**Looking for the biaxial strain in the (001) plane that gives TaWMo6 (Pm) the wanted mean nearest-neighbour distance**

Goal for TaWMo6 (Pm): find the biaxial strain in the (001) plane at which its mean nearest-neighbour distance reaches 2.6950 Å, within 0.0010 Å. We calculate this with PBEsol in VASP. The available settings are limited to -1, -0.5, 0, +0.5 and +1 %, and the answer must be sought among these.

Run 1 at +0.5 % gives 2.6922 Å. That is too low, and one run doesn't show which way to go, so we tried 0 % next. It gives 2.6997 Å. Neither 0 % nor +0.5 % gets within the tolerance of the target, although 2.6950 Å lies between their results and the two settings are neighbours. The nearer one is +0.5 %, with 2.6922 Å. A straight line through both results crosses 2.6950 Å at about +0.31 %.